**Searching crystals of space group Immm for a chosen transverse speed of sound**

The task is to find, among 9 crystals of space group Immm, a crystal whose transverse speed of sound is 3.161 km/s, to within 0.100 km/s. Each candidate is calculated in turn with PET-MAD-S 1.6 in UPET.

The following table lists the candidates together with their mean atomic mass, which is already known.

```
candidate  mean atomic mass (u)
Cd3Se2S                    87.9
ZrHf4C5                    86.5
VMo3                       84.7
TiRu3                      87.8
NbVB4                      31.2
YSc4N5                     33.9
W3MoSi8                    72.7
WMo3Si8                    58.0
InAs                       94.9
```

Since earlier results for crystals of space group Immm show that a higher mean atomic mass mostly goes with a lower transverse speed of sound, we can use the mean atomic mass to guide the choice.

Our first choice is WMo3Si8, and its transverse speed of sound turns out to be 4.971 km/s. Too high. Cd3Se2S, with a higher mean atomic mass of 87.9 u, comes next. It yields 2.210 km/s. Joining the last two results with a straight line points to a mean atomic mass near 77.6 u. The closest remaining candidate is W3MoSi8, at 72.7 u, which yields 4.395 km/s. A linear estimate from the two most recent results suggests a mean atomic mass of roughly 81.3 u. The closest candidate left is VMo3, at 84.7 u, which yields 3.144 km/s. Since the result lies within the tolerance of the target, this is the crystal we were searching for.